For Na3P (P6_3/mmc), the biaxial strain in the (0001) plane is to be found at which the band gap equals 0.38 eV within 0.01 eV. Runs are made with PBEsol in Elk. Calculations are available only at the settings -2, -1, 0, +1 and +2 %.

At −1 %, a value of 0.47 eV is obtained. This is too high. Since one run does not show which direction to take, a second run is made at +1 %, giving 0.42 eV.

A straight line through the last two runs reaches the target at about +2.6 %. The nearest available setting, +2 %, gives 0.38 eV. The result agrees with the target, 0.38 eV, to within the tolerance. The search is therefore stopped.

The following table lists every run mentioned in the preceding text, in the sequence in which the runs were made.

\begin{tabular}{lr}
\hline
strain (\%) & band gap (eV) \\
\hline
-1 & 0.47 \\
1 & 0.42 \\
2 & 0.38 \\
\hline
\end{tabular}